The question is at which biaxial strain in the (001) plane the strain normal to the plane of BaSrTi2O6 (P4/mmm) equals 1.013 %, to within 0.100 %. It is answered by LDA calculations carried out in VASP 6.6.1. Runs are available only at the following settings: -1.5, -0.75, +0.75 and +1.5 %.

The first run is made at +1.5 % and gives -0.909 %. As a crystal that is stretched in a plane usually gets thinner across it, a value that is too low indicates on which side to continue. The next run uses -0.75 % and yields 0.490 %.

The last two results, joined by a straight line, put the target near -1.59 %. The run is made at -1.5 %, the closest available setting, and gives 0.999 %. This meets the target within the tolerance, which concludes the search.